At which pressure does the volume per atom of ZrTaCu2 (P4mm) reach 15.106 Å³, within 0.030 Å³? We answer this with EAM calculations in LAMMPS. The accessible settings are restricted to 0, 2, 4 and 6 GPa.

We start at 0 GPa and obtain 15.351 Å³.
The value obtained so far is too high. It is known that pressure lowers the volume per atom, so the search moves to 2 GPa and obtains 15.127 Å³.
This value falls inside the tolerance, which concludes the search.